The aim is to identify, among 13 crystals with the half-Heusler structure, one with a maximum atomic spin moment of 4.69 μB within 0.10 μB. The candidates are calculated one after the other with PBEsol in VASP. The table below lists the mean nearest-neighbour distance of the candidates, as obtained in earlier calculations.

```
candidate,mean nearest-neighbour distance (Å)
MnCoPb,2.603
MnPtSn,2.649
VPtSi,2.494
TmNiBi,2.768
MnCoSe,2.394
PdMoSi,2.534
DyNiSb,2.716
MnPtP,2.502
MnGaPt,2.554
LiTbPb,2.866
TiCuPt,2.492
MnCoS,2.316
DyPtBi,2.886
```

The selection makes use of the observation, from earlier results for crystals with the half-Heusler structure, that a larger mean nearest-neighbour distance is mostly accompanied by a larger maximum atomic spin moment.

1. The search begins with MnGaPt, and its maximum atomic spin moment is found to be 3.62 μB.
2. A crystal with a larger mean nearest-neighbour distance is needed because the last value is too low. The choice falls on MnPtSn (mean nearest-neighbour distance 2.649 Å), which gives 3.61 μB.
3. The result for MnPtSn moved away from the target, contrary to the rule of thumb, so the mean nearest-neighbour distance evidently does not account for everything. The search is continued. Since the value falls short of the target, a candidate with a larger mean nearest-neighbour distance is chosen, namely TmNiBi (2.768 Å). The calculation yields 1.46 μB.
4. The calculation for TmNiBi leads away from the target, contrary to the rule of thumb. Other factors besides the mean nearest-neighbour distance must be involved, and the search is resumed. To raise the result, a crystal with a larger mean nearest-neighbour distance is required, and DyPtBi, with 2.886 Å, is selected. It gives 4.70 μB.

The search is concluded with DyPtBi, whose value of 4.70 μB satisfies the target of 4.69 μB.